Finding a crystal with a wanted maximum zone-centre phonon frequency without LO shift among crystals of three elements

We are looking for a crystal among 15 crystals of three elements whose maximum zone-centre phonon frequency without LO shift is 747.9 cm⁻¹, to within 20.0 cm⁻¹. Each candidate is calculated with PBEsol+D3 in SIESTA, one after the other.

For each candidate, the volume per atom is known from previous calculations, as listed below.

```
candidate  structure  volume per atom (Å³)
Si2PbC3         P3m1                12.800
CaMg2Bi2       P-3m1                29.090
GaIn2As3       I-4m2                26.388
In2SeS           R3m                27.017
Al2TeSe          R3m                27.437
BiSbS3           R3m                23.852
NaIO4         I4_1/a                13.639
Al2SeS        P6_3mc                22.729
Ga3AlAs4       I-42m                22.835
LiAsI4          C2/m                31.548
SrMgSe2         R-3m                24.456
In2AsN         P-4m2                21.255
ZnCdSe2         P3m1                25.090
KIO4          I4_1/a                16.605
Ga2TeSe          R3m                26.859
```

Earlier results for crystals of three elements show that those with a larger volume per atom mostly have a lower maximum zone-centre phonon frequency without LO shift. We use this to guide the choice of candidates.

1. A first run for Al2SeS yields 490.9 cm⁻¹.
2. The target lies higher, so we went to a crystal with a smaller volume per atom: KIO4, at 16.605 Å³, which gives 765.5 cm⁻¹.

This crystal meets the target within the tolerance, so no further candidates were needed after two runs.